Crystals of space group P4/mmm screened for a wanted formation energy

We searched 15 crystals of space group P4/mmm for one with a formation energy of -0.531 eV/atom, within 0.100 eV/atom. Each candidate was calculated in turn with PBEsol in Quantum ESPRESSO 7.5.

Earlier calculations give the mean nearest-neighbour distance of every candidate. These values are listed below.

\begin{tabular}{lr}
\hline
candidate & mean nearest-neighbour distance (Å) \\
\hline
FeSi2 & 2.34 \\
HfCo2Ge & 2.57 \\
ZrCrN2 & 2.18 \\
CaNb2PbO6 & 2.16 \\
ReWO6 & 1.88 \\
In2TeSe & 3.14 \\
BaSrH4 & 2.58 \\
TiCo6Mo & 2.48 \\
KScRu2O6 & 2.06 \\
Fe6CoPt5 & 2.61 \\
BaSrCl4 & 3.04 \\
MnFeRh2 & 2.56 \\
CaHfSO2 & 2.30 \\
Ti2MnRh & 2.57 \\
Li5HfAs2N & 2.23 \\
\hline
\end{tabular}

The choice of candidates followed a trend from earlier results for crystals of space group P4/mmm. In these, the mean nearest-neighbour distance and the formation energy mostly rise together. The first calculation, for ReWO6, gives -1.969 eV/atom. To raise the result, we chose FeSi2, whose mean nearest-neighbour distance is larger (2.34 Å). This gives -0.485 eV/atom. This crystal meets the target of -0.531 eV/atom, and the search ends.